Search for the pressure that gives In (I4/mmm) the wanted basal-plane product of resistivity and mean free path

At which pressure does the basal-plane product of resistivity and mean free path of In (I4/mmm) reach 6.525 ×10⁻¹⁶ Ω m², within 0.040 ×10⁻¹⁶ Ω m²? This was determined with PBE calculations in FLEUR MaX-R8.1. Only the settings 0, 1, 2, 3 and 4 GPa were accessible in the calculations.

At 0 GPa, the initial value is 7.337 ×10⁻¹⁶ Ω m². The first run was made at one end of the available range, and its result was too high. Only settings on one side of it therefore remain, and the next run uses 2 GPa, which gives 6.891 ×10⁻¹⁶ Ω m². A straight line through the last two runs reaches the target at about 3.6 GPa. The nearest available setting is 4 GPa, which gives 6.544 ×10⁻¹⁶ Ω m². The result meets the target of 6.525 ×10⁻¹⁶ Ω m² within the tolerance, which ends the search.